We determine the biaxial strain in the (0001) plane at which HfSeS (P3m1) has a density of 7.070 g/cm³. The tolerance is 0.010 g/cm³. Calculations use PBE+D3(BJ) as implemented in VASP. Calculations are available only at -1, -0.5, 0, +0.5 and +1 %.

Our first run uses 0 % and returns 7.010 g/cm³.

The result to date is too low. The next step follows from the fact that stretching a crystal usually lowers its density. Setting -1 % gives 7.126 g/cm³.

Fitting a straight line to the last two points gives roughly -0.52 %. The nearest setting we can use is -0.5 %. It returns 7.067 g/cm³.

This is within the tolerance, so no further run is needed.